For FeNi3 (Cu3Au type), the share of Ni replaced by Pt is sought at which the mean nearest-neighbour distance comes to 2.751 Å, with a tolerance of 0.010 Å. The runs are r2SCAN calculations performed in the unnamed code. Calculations can be carried out only at 0, 33.3, 66.7, 83.3 and 100 %.

The first run, at 83.3 %, gives 2.706 Å. As the result is too low and its dependence on the setting is not yet known, a second run follows at 33.3 %, which yields 2.588 Å. The last step was in the wrong direction. A run on the other side, at 100 %, yields 2.750 Å. The result is within the tolerance, so the search is complete after three runs.